Tuning the mean nearest-neighbour distance of Si3Ge3N8 (Imm2) through the biaxial strain in the (001) plane

Our question concerns Si3Ge3N8 (Imm2): what biaxial strain in the (001) plane brings its mean nearest-neighbour distance to 1.8442 Å, give or take 0.0009 Å? To find out, we run PBEsol calculations in GPAW. The calculations in this exercise can only be run at the following settings: -2.25, -1.5, -0.75 and 0 %.

As a starting point we take 0 %, and the result is 1.8614 Å.

Our current result is too high, and we know that stretching a crystal usually moves its atoms apart. This tells us which side of the range to search, and the next run, with -0.75 %, gives 1.8563 Å.

A linear estimate from the last two runs puts the target at roughly -2.53 %. The nearest setting available is -2.25 %, which gives 1.8441 Å.

Since the value now falls within the tolerance, no further runs are needed, and the search finishes after three runs.